## A crystal with a set formation energy among crystals that contain silicon

Among 10 crystals that contain silicon, one with a formation energy of -0.188 eV/atom, within 0.030 eV/atom, is sought. Each candidate gets a separate SCAN calculation in VASP. Earlier calculations provide these volumes per atom for the candidates:

| candidate | structure | volume per atom (Å³) |
|---|---|---|
| Si3Ge | R3m | 20.6 |
| VWSi2 | Pmmm | 13.4 |
| HfSi2C3 | P6_3mc | 12.0 |
| Li2CdSi | P-6m2 | 18.0 |
| NaSiNO | R3m | 16.0 |
| ZrTaSi2 | R-3m | 18.0 |
| Mg3Cd5Si4 | P-43m | 21.2 |
| Pd3Si2 | P-3m1 | 14.7 |
| Pt6SiGe2 | P-6 | 14.8 |
| Si3Ge5Sn2 | I-4m2 | 24.0 |

Within crystals that contain silicon, earlier results indicate that the formation energy is mostly higher where the volume per atom is larger. This guides which candidate comes next.

First calculated is Li2CdSi: 0.310 eV/atom. The value exceeds the target, which points to a smaller volume per atom. HfSi2C3, with 12.0 Å³, gives -0.181 eV/atom. This crystal is the one sought, and the search ends.